The task was to find which of 11 crystals of space group Pm has a minimum direct gap of 2.7 eV, within 0.1 eV. The minimum direct gap was calculated for one candidate at a time with PBE in VASP. Earlier calculations had given the following values of volume per atom for the candidates.

```
candidate	volume per atom (Å³)
Zr3Si3N8	13.634
ZrSi5N8	11.677
Al2BAsN4	9.768
Cd8Te3Se2S3	30.615
Si3Ge5	22.554
AlInAsP	24.914
AlGaSbP	25.297
SiGe2Sn3N8	14.200
AlIn3As3P	27.109
Zn3PbTeSe2S	27.745
ScIn3N4	15.706
```

For crystals of space group Pm, earlier results indicated that the minimum direct gap was mostly smaller where the volume per atom was larger. The search made use of this.

The first candidate was Cd8Te3Se2S3, with a minimum direct gap of 0.4 eV. Too low. The next candidate, ZrSi5N8, had a smaller volume per atom (11.677 Å³) and gave 2.7 eV. This crystal satisfied the criterion, and the search was closed.